We screen 10 crystals that contain iron for a maximum zone-centre phonon frequency without LO shift of 682.7 cm⁻¹, allowing 20.0 cm⁻¹, with sequential PBE calculations in the unnamed code.

All candidates come with a known mean atomic mass, given in the following table.

| candidate | structure | mean atomic mass (u) |
|---|---|---|
| La2ScFeO6 | R-3 | 47.5 |
| Sr2HfFeO6 | Fm-3m | 50.6 |
| VFeB2 | Amm2 | 32.1 |
| Fe5Ni4Pt | Pmmm | 70.9 |
| Na2FeO4 | Cmcm | 23.7 |
| ZnFe2Co | P4/mmm | 59.0 |
| MnFe3 | Cmmm | 55.6 |
| FeCuSeO | P3m1 | 53.6 |
| CaLaFe2O6 | Fm-3m | 38.7 |
| VFeSb | half-Heusler | 76.2 |

The choice of candidates follows a trend seen in earlier results for crystals that contain iron. In these, a higher mean atomic mass usually comes with a lower maximum zone-centre phonon frequency without LO shift.

1. The search begins with VFeSb, which yields 271.9 cm⁻¹.
2. Since the result is too low, the next candidate has a lower mean atomic mass. Sr2HfFeO6 (50.6 u) gives 791.9 cm⁻¹.
3. From a straight line through the two most recent results, the target corresponds to a mean atomic mass of about 56.0 u. The closest remaining crystal is MnFe3 (55.6 u), with a result of 317.0 cm⁻¹.
4. A linear estimate from the last two results places the target near a mean atomic mass of 51.7 u. The nearest remaining candidate, FeCuSeO with 53.6 u, yields 393.3 cm⁻¹.

The results to date and the search rule narrow the mean atomic mass of the wanted crystal to the range from 50.6 u to 53.6 u. No candidate that we have not yet tried falls within it, so the search stops after four runs. The closest value comes from Sr2HfFeO6, at 791.9 cm⁻¹.